Searching crystals of space group P3m1 that contain germanium for a given elastic constant C12

Question: which of 13 crystals of space group P3m1 that contain germanium has an elastic constant C12 of 44.50 GPa, within 4.00 GPa? We calculate the elastic constant C12 with PBE in VASP, one candidate at a time.

Known volumes per atom of the candidates, from earlier calculations:

| candidate | volume per atom (Å³) |
|---|---|
| TaNbGe | 18.369 |
| Si3Ge2Sn | 23.810 |
| ZrHfGeO6 | 10.530 |
| ZrWGe | 18.938 |
| Ge2SnTeSe2 | 26.862 |
| RbKGeF6 | 16.254 |
| Si3Ge | 21.129 |
| Si5Ge | 20.909 |
| SiGeSn2 | 28.862 |
| GeSn2Te2Se | 29.888 |
| SiGe2 | 22.537 |
| Si7GeC8 | 10.702 |
| Si3GeSn2 | 25.885 |

In earlier results for crystals of space group P3m1 that contain germanium, volume per atom and elastic constant C12 mostly move in opposite directions: a larger volume per atom, a lower elastic constant C12. That tells us where to look.

Starting with Si3Ge2Sn, we get an elastic constant C12 of 35.85 GPa. The result is below the target, so we move to a smaller volume per atom. SiGe2 has 22.537 Å³ and gives 34.64 GPa. The rule of thumb fails for SiGe2: its result moves away from the target. The volume per atom is not the whole story, and we keep going. Since that is too low, we pick a crystal with a smaller volume per atom, namely Si3Ge at 21.129 Å³. It gives 44.08 GPa. So this is the crystal we were looking for.